Among 10 crystals that contain zirconium, one with a formation energy of -0.60 eV/atom, within 0.10 eV/atom, is sought. Each candidate gets its own PBEsol calculation in CP2K. Earlier calculations give the volume per atom of every candidate:

```
candidate	structure	volume per atom (Å³)
SrCaZr2O6	P4/mmm	14.14
ZrHfO4	P-4m2	10.91
SrZrCO	P3m1	18.75
ZrPbSbN	P3m1	23.83
ZrHfTi2O8	Imm2	11.47
ZrNbPb2O6	P4mm	14.21
ZrHf2TiN4	P2/m	11.06
ZrTi3Si8	Amm2	14.72
ZrWSe5	I4mm	40.51
NaLaZrHfO6	I-4	13.23
```

Earlier results for crystals that contain zirconium show that those with a larger volume per atom mostly have a higher formation energy. This guides the choice. A first calculation for ZrNbPb2O6 gives -2.28 eV/atom. That is below the target, so the next candidate should have a larger volume per atom: ZrPbSbN, whose volume per atom is 23.83 Å³. It gives -0.59 eV/atom. Close enough to -0.60 eV/atom, so this crystal is the one looked for.